Data on BaHfAl6Ni4 (P6/mmm): biaxial strain in the (0001) plane and the resulting volume per atom

The question is which biaxial strain in the (0001) plane gives BaHfAl6Ni4 (P6/mmm) a volume per atom of 16.35 Å³, within 0.05 Å³. It is answered by calculations with PBEsol, carried out in VASP 6.6.1. Calculations are available only at the following settings: -2.4, -1.2, 0, +1.2 and +2.4 %.

The first run, at 0 %, gives 15.91 Å³.

Because stretching a crystal usually gives it more volume, a value that is too low points the search towards +2.4 %, where the result is 16.35 Å³.

This is within the tolerance, and the search ends after two runs.